## Screening of crystals of space group R-3m that contain oxygen for a given bulk modulus

From a set of 12 crystals of space group R-3m that contain oxygen, a crystal with a bulk modulus of 120.23 GPa, within 3.00 GPa, is to be found. For this, PBE calculations in VASP 6.6.1 are carried out on one candidate after another. Values of the formation energy from earlier calculations are available for all candidates and are collected below.

```
candidate  formation energy (eV/atom)
MgZnO2                        -2.0107
LiInO2                        -1.7191
InCuO2                        -1.1417
CsS2O6                        -0.6123
Ca3ZnO4                       -2.5203
Cu3AgO2                       -0.3685
AlAgO2                        -1.9777
CsLi6BiO6                     -1.6885
LiInAg6O4                     -0.3668
CuAg3O2                       -0.2099
Mg3ZnO4                       -2.3714
NaLi6BiO6                     -1.6866
```

Among crystals of space group R-3m that contain oxygen, earlier results indicate that a higher formation energy mostly goes with a lower bulk modulus. The search uses this as a guide.

The first crystal taken up is CuAg3O2, and its bulk modulus is found to be 74.36 GPa.

Because the result lies below the target, the choice falls on a crystal with a lower formation energy, namely InCuO2 (-1.1417 eV/atom). The calculated value is 120.09 GPa.

The result matches the target of 120.23 GPa within the tolerance, so this crystal is the one sought, found after two runs.